Using GPAW with PBEsol, we search for the biaxial strain in the (0001) plane giving VCrBi2 (P-3m1) a Fermi velocity of 2.29 ×10⁵ m/s, within 0.01 ×10⁵ m/s. The available settings are -0.8, 0, +0.8 and +1.6 %, and runs are limited to these.

At 0 %, the first result is 2.37 ×10⁵ m/s. That is too high, and one run does not show which way to go, so a second run follows at +0.8 %. It gives 2.28 ×10⁵ m/s.

The target of 2.29 ×10⁵ m/s is thus met within the tolerance after two runs. An interpolation between runs gives about +0.711 % for exactly 2.29 ×10⁵ m/s.